Using PBE+D3(BJ) in VASP 6.6.1, I searched for the biaxial strain in the (0001) plane that brings the density of In3Te4 (R-3m) to 6.62 g/cm³, within 0.01 g/cm³. The settings are limited to 0, +0.8, +1.6 and +2.4 %, so any run has to use one of them.

My first run was at 0 %. It gave 6.71 g/cm³. The value so far is too high. Since stretching a crystal usually lowers its density, I moved to +0.8 %, which gave 6.66 g/cm³.

Drawing a straight line through the last two results, I expected the target near +1.44 %. The closest setting I could use was +1.6 %, which gave 6.62 g/cm³. Since this lies within the tolerance, no further runs were needed. The search took three runs in total.